### Matching a wanted minimum optical phonon frequency within crystals with the Heusler structure

The aim is to find, among 11 crystals with the Heusler structure, one with a minimum optical phonon frequency of 65.30 cm⁻¹ to within 4.00 cm⁻¹. Each candidate is calculated in turn with SevenNet-0 in SevenNet. Below is the volume per atom of each candidate, as obtained in earlier calculations.

| candidate | volume per atom (Å³) |
|---|---|
| NbWMo2 | 16.49 |
| MnAu2Sn | 19.07 |
| Ni2CuSi | 11.06 |
| Ni2AuSi | 12.77 |
| TiNi2Pt | 13.11 |
| CoNi2Rh | 11.84 |
| LiIn2Ru | 17.48 |
| FePt2Ir | 14.63 |
| TaWMo2 | 16.47 |
| TaW2Mo | 16.56 |
| FeCo2Ge | 11.78 |

Candidates are chosen using a trend seen in earlier results for crystals with the Heusler structure. Those with a larger volume per atom mostly show a lower minimum optical phonon frequency.

Starting with FeCo2Ge, we obtain 71.75 cm⁻¹. This is too high, so the next candidate has a larger volume per atom: CoNi2Rh, with 11.84 Å³. It gives 154.47 cm⁻¹. The result for CoNi2Rh moved away from the target, against the rule of thumb, so the volume per atom is not all that counts. The search continues. Since the value is above the target, we turn to MnAu2Sn, with a larger volume per atom of 19.07 Å³. It returns 63.12 cm⁻¹. With this, the crystal that was looked for is found.